## MgZn3O4 (P3m1): finding the biaxial strain in the (0001) plane that gives a chosen in-plane stress

At what biaxial strain in the (0001) plane does the in-plane stress of MgZn3O4 (P3m1) reach -2.024 GPa, within 0.300 GPa? Calculations with PBEsol+D3 in SIESTA 5.4.2 answer this question. Calculations can be run only at the settings -1.6, -0.8, +0.8 and +1.6 %.

The search starts at -1.6 %, where the value is -3.219 GPa. At this stage the value is too low. Because more stretching needs more tensile stress, the search moves to -0.8 %. The result is -1.892 GPa. This value is close enough to the target of -2.024 GPa. No further run is needed. An interpolation between the runs places the exact value of -2.024 GPa near -0.880 %.